Among 13 crystals that contain tin, a band gap of 0.73 eV (tolerance 0.09 eV) is sought. Each candidate is calculated in turn with SCAN using VASP 6.6.1. Before these calculations, all structures were relaxed with PBE. For all candidates, the mean atomic mass is known beforehand:

```
candidate   structure  mean atomic mass (u)
MgZnSn2O6          R3                  42.3
SiGe2SnO8          P2                  35.0
Cs4SnPbSe6         Cm                 110.9
Ti2SnPbO6        P4mm                  51.8
Si6SnC            R3m                  37.4
Sn4PbTe5       I4/mmm                 132.0
Li2ZnSnS4         I-4                  40.8
Ta2ZnSn          Pmmm                 136.5
Sr2RuSnO6      P4/mmm                  49.1
Si2Ge3Sn        I-4m2                  65.5
SiGeSn2O8        Cmmm                  38.8
TiSnPbC          P3m1                  96.4
AgSn2Bi2Sb      P-6m2                 147.5
```

Among crystals that contain tin, a higher mean atomic mass mostly goes with a smaller band gap, according to earlier results. The search uses this.

Run 1 is Sr2RuSnO6. Its band gap is 0.00 eV.

The result falls short of the target. Next is a crystal with a lower mean atomic mass, SiGe2SnO8 (35.0 u), which gives 2.36 eV.

A straight line through the last two results puts the target at a mean atomic mass of about 44.7 u. Of the remaining candidates, MgZnSn2O6 comes nearest, with 42.3 u. It gives 2.34 eV.

After three runs, no match was found. The results so far and the rule that guided the search place the wanted mean atomic mass between 42.3 u and 49.1 u, and no untried candidate falls in that range. The closest result was that of Sr2RuSnO6, at 0.00 eV.